In this part we want to find the pressure at which the lattice parameter a of CdPbSe2 (R3m) reaches 4.158 Å, within 0.009 Å. To answer this we ran calculations with PBEsol in Quantum ESPRESSO. The runs were limited to 0, 1, 2 and 4 GPa, so no other settings were available to us.

The run at 0 GPa comes out at 4.336 Å. Our current value is too high. From physics we expect that pressure usually shortens the lattice parameters. Following that, we chose 2 GPa, and it gave 4.246 Å.

The linear estimate from the last two runs is about 4.0 GPa. We used 4 GPa, the nearest available setting, which gives 4.159 Å. That is within the tolerance, so the search stops here.